### Screening of crystals that contain indium for a target density of states near the Fermi level

Which of 10 crystals that contain indium has a density of states near the Fermi level of 0.403 states/eV per atom within 0.010 states/eV per atom? To answer this, candidates were calculated one after another using PW91 as implemented in SIESTA 5.4.2. For reference, the values of mean nearest-neighbour distance obtained in earlier calculations are summarised below for all candidates.

```
candidate   structure  mean nearest-neighbour distance (Å)
Zr2InC       P6_3/mmc                                 2.53
Sc4AlInOs2       Pmmm                                 2.84
InPd        CsCl type                                 2.88
LuIn2Ge        P4/mmm                                 3.07
Ga3In2Sb4P        R3m                                 2.66
LuGaIn2        P4/mmm                                 3.15
In4Ni3Pt           R3                                 2.64
AlInSbP          P3m1                                 2.60
Li2InPd         F-43m                                 2.79
Al2InAsN2        P3m1                                 2.09
```

Previous results for crystals that contain indium show a general tendency for the density of states near the Fermi level to be higher when the mean nearest-neighbour distance is larger, and candidates were chosen with this in mind. For Zr2InC, taken first, the result is 0.287 states/eV per atom. The value lies below the target. The next candidate, Li2InPd, has a larger mean nearest-neighbour distance of 2.79 Å and yields 0.380 states/eV per atom. Joining the last two points by a straight line suggests a mean nearest-neighbour distance of roughly 2.85 Å. We therefore calculated Sc4AlInOs2 (2.84 Å), the closest of those left, obtaining 0.334 states/eV per atom. Contrary to the expected trend, Sc4AlInOs2 moves the result away from the target, so the mean nearest-neighbour distance cannot be the sole guide. As the result falls short of the target, we turned to LuIn2Ge, whose mean nearest-neighbour distance is larger (3.07 Å). The calculated value is 0.403 states/eV per atom. At 0.403 states/eV per atom, LuIn2Ge fulfils the target of 0.403 states/eV per atom, and the search ends after four runs.